The aim is to find the biaxial strain in the (001) plane at which the maximum atomic spin moment of Al4Co2WMo (Pmm2) equals 1.00 μB to within 0.01 μB. Calculations were performed with PBE in GPAW 26.7.0. Within this data set, the setting takes the values -1, -0.5, 0, +0.5 and +1 % only.

At +0.5 %, the first calculation yields 1.03 μB. Since the result exceeds the target and one run does not indicate the direction, a second calculation was made at -0.5 %. It yields 0.96 μB. A straight line through the last two runs reaches the target at about +0.07 %. The nearest available setting is 0 %, which gives 1.00 μB. The result agrees with the target of 1.00 μB within the tolerance, so no further runs were made.